# Finding the right pressure for a target lattice parameter a of Ni3PdSiGe (Pmma)

The question here: at what pressure does the lattice parameter a of Ni3PdSiGe (Pmma) reach 4.953 Å, within 0.003 Å? We answer it with PBE calculations in VASP. Keep in mind that the runs are limited to 0, 1.5, 3, 4.5 and 6 GPa.

At 4.5 GPa, the first result is 4.967 Å. We are too high at the moment. Recall that pressure usually shortens the lattice parameters. Following that, we try 6 GPa next, which gives 4.955 Å. With 4.955 Å at 6 GPa, we have reached the target of 4.953 Å after two runs.